For Sn (Ia-3), I need the share of Sn replaced by Ge that brings the density of states near the Fermi level to 0.146 states/eV per atom, within 0.004 states/eV per atom. The runs use r2SCAN in GPAW. My choice is limited to 0, 25, 50, 75 and 100 %.

I start at 0 %. It gives 0.234 states/eV per atom. Since the first run sat at an extreme setting and gave too high a value, only one direction is left to search. The next run used 25 %. It gave 0.221 states/eV per atom. Right way, too small a step. I try 50 %, which gives 0.198 states/eV per atom. Closer, not there yet. I continue to 75 % and get 0.174 states/eV per atom. Still short of the target. I move further, to 100 %: 0.146 states/eV per atom. This result is within the tolerance, so no further runs are needed.

The table lists every run so far, in the order of execution.

\begin{tabular}{lr}
\hline
share replaced (\%) & DOS within 0.4 eV of the Fermi level (states/eV per atom) \\
\hline
0 & 0.234 \\
25 & 0.221 \\
50 & 0.198 \\
75 & 0.174 \\
100 & 0.146 \\
\hline
\end{tabular}